For Hf3Ti2N5 (R-3m) I look for the biaxial strain in the (0001) plane that brings the volume per atom to 10.781 Å³ within 0.020 Å³. The runs are PBE calculations done in VASP. I can only run calculations at the following settings: -2.4, -1.6, -0.8 and 0 %.

A first calculation at 0 % yields 10.900 Å³.
I next try −1.6 %, because the current value is too high and stretching a crystal usually gives it more volume. The run gives 10.687 Å³.
A linear estimate from the last two runs puts the target near −0.89 %. I run at −0.8 %, the closest available setting, and get 10.793 Å³.
This is within the tolerance, so I stop here.

I list all runs described above in the order in which I made them.

```
strain (%)  volume per atom (Å³)
0                         10.900
−1.6                      10.687
−0.8                      10.793
```